We search 14 crystals of four elements for a formation energy of 0.1781 eV/atom, within 0.0300 eV/atom. Each candidate is calculated in turn with PBE+D3(BJ) in GPAW 26.7.0. The candidates and their known mean atomic mass are listed here.

| candidate | structure | mean atomic mass (u) |
|---|---|---|
| Nb2TeSe2S | P3m1 | 83.9 |
| ZrMoTeO8 | P3m1 | 40.3 |
| ZrTiSn2S8 | P2/m | 52.7 |
| ZnCd2SnO4 | Amm2 | 59.1 |
| TaReSe2S2 | P3m1 | 98.2 |
| BiSb3Se2S4 | Cm | 86.0 |
| Ti2Pt2Se7S | P3m1 | 89.2 |
| Al4TeSe2S | P3m1 | 53.2 |
| ScCuAsCl | R3m | 54.7 |
| Al4TeSeS2 | P3m1 | 47.3 |
| SnPbBiP | R3m | 141.5 |
| K2SrH2Br2 | P4/mmm | 46.8 |
| NbSn2Se2S4 | P3m1 | 68.5 |
| ScNbSe2S2 | C2/m | 60.0 |

For crystals of four elements, a higher mean atomic mass mostly goes with a higher formation energy. The choice of candidate follows this.

1. The first candidate is TaReSe2S2. Its formation energy comes out at -0.6417 eV/atom.
2. The value is below the target, so we pick a higher mean atomic mass. SnPbBiP has 141.5 u and gives 0.1661 eV/atom.

This is the crystal sought. The search ends after two runs.